A crystal with the chosen minimum direct gap among crystals that contain caesium

This entry searches 9 crystals that contain caesium for one with a minimum direct gap of 6.6 eV, allowing 0.1 eV. I calculate candidates in turn with HSE06, using Quantum ESPRESSO. Before these calculations, all structures were relaxed with r2SCAN. For all candidates the mean atomic mass is known in advance:

```
candidate,mean atomic mass (u)
CsF (rock salt),76.0
CsMgCl3 (P6_3/mmc),52.7
CsCl (rock salt),84.2
CsMgI3 (P6_3/mmc),107.6
CsRb2ScF6 (I4/m),46.3
CsRbNaYCl6 (F-43m),54.3
Cs3LaBr6 (Fm-3m),101.7
CsNbO3 (Amm2),54.8
CsH (CsCl type),67.0
```

The choice is guided by earlier results for crystals that contain caesium. In these, crystals with a higher mean atomic mass mostly have a smaller minimum direct gap.

The first candidate is CsNbO3, and its minimum direct gap comes out as 5.8 eV. Since the value is too low, a lower mean atomic mass is needed. CsRb2ScF6 has 46.3 u and gives 8.3 eV. The last two results, on a straight line, call for a mean atomic mass near 52.1 u. CsMgCl3 comes closest with 52.7 u and gives 6.7 eV. With this, the crystal that meets the target of 6.6 eV is found, and the search ends.